## Biaxial strain in the (001) plane as a means of adjusting the volume per atom of BaNaZrBiO6 (F-43m)

The aim was to find the biaxial strain in the (001) plane that brings the volume per atom of BaNaZrBiO6 (F-43m) to 14.85 Å³, within 0.02 Å³. The calculations used PET-OMat-S in UPET. Runs can be performed at -0.5, 0, +0.5 and +1 %, and at no other setting.

The first run, at 0 %, gave 14.97 Å³. So far the result is too high. It is known that stretching a crystal usually gives it more volume. The search therefore moves to -0.5 %. There the value is 14.85 Å³. This lies within the tolerance of the target value. No further runs are needed.